The pressure at which the volume per atom of Zr (hcp) reaches 23.8 Å³, within 0.2 Å³, was sought by calculations at the PBE level with the unnamed code. No runs can be carried out except at -2, 0, 9 and 22.5 GPa.

Initially, 0 GPa was used, and 23.4 Å³ was obtained.

A value that is too low has been obtained up to this point. Since pressure lowers the volume per atom, the setting -2 GPa is selected next, and the result is 23.9 Å³.

The target of 23.8 Å³ is thus met within the tolerance, and the search is ended after two runs.

The setting at which exactly 23.8 Å³ would be obtained is estimated by interpolation at about -1.60 GPa.